Runs with PET-MAD-S 1.6 in UPET are used to find the share of Ag replaced by Pt at which Ag (P6_3/mmc) reaches a lattice parameter a of 2.899 Å. A deviation of up to 0.003 Å is accepted. The settings available for runs are 0, 2.78, 6.25 and 25 %, and no others.

A run at 0 % comes first. It gives 2.908 Å. The first run sat at the edge of the available settings. Its value came out too high. All remaining candidates lie on one side, and 2.78 % is next. It yields 2.904 Å. The last two runs, joined by a straight line, hit the target near 6.3 %. The closest available setting is 6.25 %, which gives 2.897 Å. This is close enough to the target of 2.899 Å. The search is complete.